## Finding the thickness of a film with (11-20) faces at which TaMoC2 (P-6m2) reaches a target mean nearest-neighbour distance

Target: a mean nearest-neighbour distance of 2.0897 Å ± 0.0020 Å for TaMoC2 (P-6m2). Runs with MACE-MPA-0 in MACE 0.3.16 vary the thickness of a film with (11-20) faces until the target is met. Runs are possible only at 4.4, 5.9, 7.4 and 8.9 Å.

At 5.9 Å, the first result is 2.0946 Å. The value is too high. To learn which way it moves, we run at 7.4 Å as well and obtain 2.1216 Å. The change goes the wrong way. On the other side, at 4.4 Å, the value is 2.0902 Å. This meets the target of 2.0897 Å within the tolerance, and the search stops.